### The pressure at which BiFeO3 (R3c) reaches a chosen band gap

At which pressure does the band gap of BiFeO3 (R3c) come to 3.962 eV, within 0.020 eV? This is determined here with PBE0 calculations carried out in VASP. The crystal structures were not relaxed with the method used for the properties but, in a preceding step, with PBE. Runs can be carried out only at 0, 5, 10, 15 and 20 GPa, so the answer has to be found among these settings.

At 0 GPa, the first run gives a value of 4.014 eV. With the first run at an extreme setting and its value too high, all remaining choices lay on one side. Of these, 10 GPa was taken next. Its result was 3.918 eV. Drawing a straight line through the last two runs places the target near 5.4 GPa. The closest setting that can be used is 5 GPa, and there the result is 3.970 eV. This result lies close enough to the target, so no further runs are needed.